Sequential PBEsol calculations in the unnamed plane-wave code are used to identify, among 13 crystals of four elements, a crystal with a maximum zone-centre phonon frequency without LO shift of 411.5 cm⁻¹ within 20.0 cm⁻¹.

The bulk modulus of the candidates, known from previous calculations, is listed below.

| candidate | structure | bulk modulus (GPa) |
|---|---|---|
| Ba2VInO6 | P4/mmm | 140.64 |
| NbGaPb2O6 | Amm2 | 126.63 |
| AlIn2SbAs2 | Cm | 54.60 |
| Mg2SiGeN4 | Pc | 166.08 |
| AlGa2Sb2As | C222_1 | 57.50 |
| Mg4TiSiO8 | F-43m | 167.31 |
| Ni2Pd3PtSi3 | Amm2 | 211.19 |
| Zn3CdSe2S2 | P3m1 | 66.36 |
| CdPb3Te2Se2 | R3m | 52.10 |
| ZnSi2SnO7 | C2 | 163.61 |
| AlGa2InO6 | P-3m1 | 198.08 |
| Mg2Zn2CdS5 | I-4m2 | 65.93 |
| NbW2CN2 | Amm2 | 377.42 |

Earlier results for crystals of four elements show that a higher bulk modulus mostly accompanies a higher maximum zone-centre phonon frequency without LO shift. This trend guides the choice of candidates.

For NbW2CN2, the first candidate, the calculated maximum zone-centre phonon frequency without LO shift is 671.9 cm⁻¹.

Since the result is too high, the next candidate has a lower bulk modulus. Ni2Pd3PtSi3, with 211.19 GPa, gives 404.1 cm⁻¹.

This crystal meets the criterion. The search ends after two runs.